For Fe4Ni3 (Immm), the biaxial strain in the (001) plane is varied until the volume per atom is 10.379 Å³ within 0.020 Å³. All runs use PBEsol in VASP. No settings other than -3.6, -2.4, -1.2 and 0 % are available for runs.

Starting at 0 % gives 10.854 Å³. The value so far is too high. Since stretching a crystal usually gives it more volume, the next run uses -2.4 %, which gives 10.517 Å³. A straight line through the last two runs reaches the target at about -3.4 %. The nearest available setting, -3.6 %, gives 10.367 Å³. That is close enough to the target, so the search stops here.